Of 11 crystals that contain germanium, which reaches a band gap of 2.1 eV (tolerance 0.1 eV)? Each candidate is calculated in turn with HSE06 in VASP 6.6.1. Geometries come from an earlier relaxation with r2SCAN+rVV10. Listed below, the mean atomic mass of every candidate, known beforehand.

\begin{tabular}{lr}
\hline
candidate & mean atomic mass (u) \\
\hline
Ca2GeSnF8 (P4mm) & 35.3 \\
GeBi4Te6S (P-3m1) & 142.2 \\
GeSnSe4 (P-3m1) & 84.5 \\
Ge2SeS (Pmn2\_1) & 64.1 \\
GaIn7GeSe7 (P3m1) & 93.7 \\
Ge3Sb2Te4Se2 (R3m) & 102.7 \\
GeSn2Se3S3 (Cm) & 71.5 \\
Ge2SeS (Pmc2\_1) & 64.1 \\
GeSe (P3m1) & 75.8 \\
ScGe2BiSe5 (R3m) & 88.2 \\
Mg2ZnGe3O6 (Pm) & 35.7 \\
\hline
\end{tabular}

For crystals that contain germanium, mean atomic mass and band gap have mostly moved in opposite directions in earlier results: a higher mean atomic mass, a smaller band gap. Candidates are picked accordingly.

First run on Ge3Sb2Te4Se2: 0.2 eV. A lower mean atomic mass should raise the result. Candidate Ge2SeS (Pmn2_1) (64.1 u) gives 1.5 eV. Linear estimate from the last two results: mean atomic mass about 46.3 u. Closest remaining candidate Mg2ZnGe3O6 (35.7 u) gives 2.0 eV. The target was 2.1 eV, and this crystal meets it. Search stopped after three runs.